Searching crystals that contain antimony for a given formation energy

Out of 12 crystals that contain antimony, we want the one with a formation energy of -0.09 eV/atom, give or take 0.01 eV/atom. Each candidate gets its own SevenNet-0+D3(BJ) run in SevenNet. Earlier calculations gave the volume per atom for every candidate. The table lists them.

```
candidate       structure  volume per atom (Å³)
GaSb          zinc blende                28.768
In6BSb7                R3                31.730
NaSbS3                R3c                22.632
Al5Sb4As             Imm2                27.673
Sb3AsTe3Se3           R3m                27.985
TaNbSb2                Pc                20.392
AlGa2InSbAs3          R3m                25.420
Al2SbAs             P-4m2                25.605
AlIn6Sb7               R3                34.219
Ga2SbAs              Pmm2                25.557
Sb2Te3               C2/m                30.620
ScSb3Te5Se             Cm                28.617
```

Earlier results on crystals that contain antimony tell us something. Volumes per atom and formation energies mostly rise together there. A larger volume per atom points to a higher formation energy. That guides the search. The first run is Ga2SbAs, and it gives -0.18 eV/atom. Below target. Next is Al5Sb4As, whose volume per atom is larger, at 27.673 Å³. We get -0.16 eV/atom. Too low. So next we want a larger volume per atom. That's ScSb3Te5Se, at 28.617 Å³. It gives -0.41 eV/atom. The result for ScSb3Te5Se moved away from the target. That goes against the rule of thumb. So the volume per atom isn't all that counts. We keep going. Since the value fell short of the target, AlIn6Sb7 was chosen for its larger volume per atom of 34.219 Å³. Its result was -0.04 eV/atom. Too high. So next we want a smaller volume per atom. That's Sb2Te3, at 30.620 Å³. It gives -0.10 eV/atom. That matches -0.09 eV/atom. This is the one. It took five runs.